Our target is a density of 4.666 g/cm³ for K2TiMoO6 (P4/mmm), within 0.020 g/cm³, and the setting to vary is the pressure. Each run is a PBEsol calculation in Quantum ESPRESSO 7.5. The calculations can only be run at a fixed set of settings, however: 0, 5, 10, 15 and 20 GPa.

The opening run is made at 5 GPa and returns 4.554 g/cm³.

At this point the value is too low. It is well established that pressure raises the density, so 10 GPa is the sensible next step. It gives 4.664 g/cm³.

Close enough to the target of 4.666 g/cm³, that result ends the search.